# Finding the thickness of a film with (11-20) faces that gives MgZnCdO3 (P3m1) a chosen surface energy

The aim is to find the thickness of a film with (11-20) faces giving MgZnCdO3 (P3m1) a surface energy of 0.950 J/m², accurate to 0.004 J/m². Each run is a PBE calculation in GPAW. We can run calculations at 5, 6.7, 8.4 and 10.1 Å and at no other settings.

We start at 5 Å, which gives 1.041 J/m². With the first run at the end of the available range and its result too high, the search can only move one way. Next is 6.7 Å, which gives 0.980 J/m².

Right direction, not far enough: the next run goes on to 8.4 Å and gives 0.970 J/m². The result moved towards the target without reaching it, so 10.1 Å, further along, is next. It yields 0.953 J/m². This meets the target of 0.950 J/m² within the tolerance, so no further runs are needed.